### Finding the right Young's modulus among crystals that contain indium

Which of these 14 crystals that contain indium has a Young's modulus of 49 GPa, give or take 6 GPa? We work through them one by one with MACE-MPA-0 runs in MACE 0.3.16.

From earlier calculations we already know the mean nearest-neighbour distance for every candidate. Here they are:

| candidate | mean nearest-neighbour distance (Å) |
|---|---|
| AlGa4In3As8 (R3m) | 2.5187 |
| Nb6InSi (Pm-3) | 2.6341 |
| In5Cu6Ag (P3m1) | 2.6608 |
| InB3P4 (P-4m2) | 2.0570 |
| Al4In2As3N3 (Cm) | 2.0890 |
| Ga5InAs4P2 (R3) | 2.4442 |
| In4AuPt (R-3m) | 2.8050 |
| InCoCu (P6_3/mmc) | 2.5631 |
| ScAl4InN6 (Cm) | 1.9442 |
| AlGaInSb3 (Cm) | 2.7125 |
| Al6GaInN8 (C2/m) | 2.0235 |
| LiInS2 (P3m1) | 2.4327 |
| Al2Ga3InAs3N3 (P31m) | 2.1113 |
| In2SiGeO7 (C2/m) | 1.7808 |

For crystals that contain indium, past results show mean nearest-neighbour distance and Young's modulus mostly moving in opposite directions: a larger mean nearest-neighbour distance, a lower Young's modulus. That steers the search.

Starting with In2SiGeO7: 134 GPa.

Too high, so we chose Al4In2As3N3, with a larger mean nearest-neighbour distance of 2.0890 Å. It gives 94 GPa.

From a straight line through the last two results, we'd want a mean nearest-neighbour distance near 2.4357 Å. LiInS2 comes nearest (2.4327 Å) and gives 39 GPa.

Below target. Next is Al2Ga3InAs3N3, with a smaller mean nearest-neighbour distance (2.1113 Å). Result: 93 GPa.

Wrapping up the search here. None of the candidates we haven't tried has a mean nearest-neighbour distance between 2.1113 Å and 2.4327 Å, which is where the results so far and the guiding rule say the wanted crystal should be. LiInS2 came closest with 39 GPa.